Searching crystals that contain zirconium for a chosen elastic constant C12

Among 8 crystals that contain zirconium, we search for one with an elastic constant C12 of 28 GPa, within 1 GPa, calculating each candidate in turn with PBE+D3(BJ) in GPAW.

Each candidate's mean nearest-neighbour distance comes from earlier calculations and appears in the table below.

<table>
<tr><th>candidate</th><th>mean nearest-neighbour distance (Å)</th></tr>
<tr><td>ZrSnS4 (P-3m1)</td><td>2.5659</td></tr>
<tr><td>ZrTiSe4 (P-3m1)</td><td>2.6148</td></tr>
<tr><td>ZrSnTe4 (P-3m1)</td><td>2.9158</td></tr>
<tr><td>ZrTiS4 (P-3m1)</td><td>2.4869</td></tr>
<tr><td>ZrHfSe4 (P-3m1)</td><td>2.6760</td></tr>
<tr><td>ZrHfSe2S2 (P3m1)</td><td>2.5896</td></tr>
<tr><td>ZrSnSe4 (P-3m1)</td><td>2.7017</td></tr>
<tr><td>CeZrS2O2 (R3m)</td><td>2.3582</td></tr>
</table>

In earlier results for crystals that contain zirconium, candidates whose mean nearest-neighbour distance is larger mostly have an elastic constant C12 that is lower. This guides which one the search tries.

First up is ZrSnTe4, yielding 22 GPa. The result falls short. The next candidate, ZrSnSe4, has a smaller mean nearest-neighbour distance of 2.7017 Å and yields 26 GPa. Drawing a straight line through the latest two points, we expect the target at a mean nearest-neighbour distance of about 2.5947 Å. ZrHfSe2S2, with 2.5896 Å, is the nearest choice and returns 25 GPa. The value for ZrHfSe2S2 moves the wrong way. Other factors besides the mean nearest-neighbour distance are at work, so we keep searching. Since the value lies below the target, we choose ZrTiS4 for its smaller mean nearest-neighbour distance, 2.4869 Å. Its result is 28 GPa. This is the crystal the search is after, found after four runs.